The biaxial strain in the (0001) plane at which the volume per atom of Cu (hcp) reaches 12.0 Å³, within 0.1 Å³, is sought by calculations with PBEsol in SIESTA 5.4.2. Only the settings 0, +1.5, +3 and +4.5 % are available for runs.

The initial calculation is performed at +3 % and yields 11.7 Å³.

The value obtained so far is too low. Since stretching a crystal usually gives it more volume, +4.5 % was run next, and 11.9 Å³ was obtained.

With this, 12.0 Å³ is reached within the tolerance, and no further setting is tried.